**Searching among crystals that contain ruthenium for a wanted density of states near the Fermi level**

I tried to identify which of 11 crystals that contain ruthenium has a density of states near the Fermi level matching 0.50 states/eV per atom within 0.04 states/eV per atom. For this I ran PBEsol calculations in SIESTA, one candidate at a time. Before these calculations, I had relaxed the crystal structures with PBE. The candidates and their known mean atomic mass are given in the following table.

```
candidate          structure  mean atomic mass (u)
CoNiRu2                 Pmmm                  79.9
Al2CoPtRu2              P4mm                  85.0
Ta3Co3RuGe                R3                 111.7
RuPbO3      cubic perovskite                  71.3
Ni2RuSn              Heusler                  84.3
TiRu               CsCl type                  74.5
SrRuO3                I4/mcm                  47.3
Sr2TiRuO6               I4/m                  42.0
Sr2ZrRuO6               C2/m                  46.4
Co4CuRu                 C2/m                  66.7
CoRuSi2                 P4mm                  54.0
```

Since earlier results for crystals that contain ruthenium show that a higher mean atomic mass mostly means a higher density of states near the Fermi level, I used the mean atomic mass to decide where to look next. My first calculation was for Sr2ZrRuO6, with a result of 0.27 states/eV per atom. This was too low, so I chose a crystal with a higher mean atomic mass next: CoRuSi2, whose mean atomic mass is 54.0 u. It gave 0.65 states/eV per atom. I drew a straight line through my last two results, which reaches the target at a mean atomic mass of roughly 51.0 u. I therefore chose SrRuO3, whose mean atomic mass is 47.3 u, and got 0.52 states/eV per atom. This crystal is the one I was looking for, so the search ended there.